For Ir (hcp) I look for the pressure that brings the lattice parameter c to 4.413 Å within 0.003 Å. The runs are r2SCAN calculations done in VASP. I can only run calculations at the following settings: 0, 5, 10, 15 and 20 GPa.

A first calculation at 0 GPa yields 4.430 Å. The value so far is too high. Since pressure usually shortens the lattice parameters, I move to 10 GPa, which gives 4.395 Å.

On a straight line through the last two runs the target lies at about 4.9 GPa, so I go to 5 GPa, the nearest setting on offer. It gives 4.412 Å. This result lies close enough to 4.413 Å, and the search ends after three runs.

For reference, here are all the runs described so far, in the order they were made.

```
pressure (GPa)	c (Å)
0	4.430
10	4.395
5	4.412
```